Among 8 films with (100) faces, the question is which has an ionisation energy of 7.97 eV, within 0.10 eV. To answer it, candidates are calculated in turn with PBEsol in VASP. Before these calculations, the structures had been relaxed with another method, r2SCAN.

For each candidate, the band gap is already known from previous calculations:

```
candidate       crystal structure    film  band gap (eV)
HfGeO4(100)                  Cmmm  12.9 Å          1.207
Al2GaInN4(100)                I-4  11.3 Å          0.456
Cd3Se2S(100)                I-4m2   6.5 Å          1.478
HfSnO4(100)                  Cmmm  13.4 Å          1.487
Pb7SeS6(100)                 C2/m   8.6 Å          0.635
SiGeO4(100)                  Cmmm  15.3 Å          2.902
BaZrO3(100)                I4/mcm  11.9 Å          3.515
Al2B3As5(100)                  C2  16.5 Å          0.919
```

Earlier data on films with (100) faces show a tendency that helps here. Those with a larger band gap mostly also have a higher ionisation energy, and the next candidate is chosen accordingly.

First calculated is Al2GaInN4(100), and the result is 4.92 eV.

Because this is too low, we try SiGeO4(100), which has a larger band gap (2.902 eV), and obtain 7.97 eV.

That is within the tolerance of the target, and this crystal is the one we wanted.